**Crystals that contain aluminium: selecting by minimum direct gap**

Target: a minimum direct gap of 5.64 eV, within 0.20 eV. Candidates: 10 crystals that contain aluminium. Method: r2SCAN in GPAW, one calculation at a time. The crystal structures were relaxed beforehand with a different method, PBEsol.

Candidates and their known mean atomic mass:

| candidate | structure | mean atomic mass (u) |
|---|---|---|
| YAlO3 | R-3c | 32.78 |
| Al7SbAs2P4 | Cm | 41.74 |
| GaAlAs2 | R3m | 61.64 |
| YAlSe3 | R-3c | 70.56 |
| AlGa4InN6 | Cm | 42.06 |
| YAlS3 | R-3c | 42.41 |
| AlGaCu2O4 | P2/m | 35.97 |
| YAlO3 | Imma | 32.78 |
| AlInSbAs | Pmm2 | 84.62 |
| Al4Ga2As5P | P3m1 | 54.41 |

In crystals that contain aluminium, the minimum direct gap is mostly smaller where the mean atomic mass is higher. Earlier results show this, and we use it to choose.

First candidate: YAlS3, giving 1.80 eV.

The last result is too low. So a crystal with a lower mean atomic mass is next: YAlO3 (R-3c), with 32.78 u. It gives 5.77 eV.

That is close enough to 5.64 eV. This crystal is the answer.